### Finding a crystal among crystals of space group I-4 that has the wanted mean nearest-neighbour distance

The aim is to find, among 13 crystals of space group I-4, one with a mean nearest-neighbour distance of 1.5321 Å, within 0.0400 Å. We calculate the mean nearest-neighbour distance for one candidate at a time with r2SCAN in VASP 6.6.1. For each candidate, the mean atomic mass is already available:

```
candidate	mean atomic mass (u)
Na2HgI4	107.74
ZnAg2SnS4	66.01
ZrHfNbAlO8	43.13
MgZnSn2As4	78.35
SrCaNbGaO6	38.63
MgZnSi2As4	55.69
GaInAg2S4	66.07
BPO4	17.63
Mg2AlAgS4	38.96
HfSi2SnO8	40.11
AlPSe4	62.31
Ga2CdSe4	81.11
HfSi5N8	30.78
```

Among crystals of space group I-4, a higher mean atomic mass has mostly gone with a larger mean nearest-neighbour distance in earlier results, and the search uses that as a guide.

The first candidate is MgZnSn2As4, with a mean nearest-neighbour distance of 2.5319 Å. That is too high, so next comes a crystal with a lower mean atomic mass: HfSi5N8, at 30.78 u. It gives 1.7537 Å. Too high. We move to a lower mean atomic mass and try BPO4 (17.63 u), which gives 1.4743 Å. No match this time. For the target (1.5321 Å), the results and the selection rule point to a mean atomic mass somewhere between 17.63 u and 30.78 u, and none of the candidates left to try lies there. Closest so far: BPO4, with 1.4743 Å.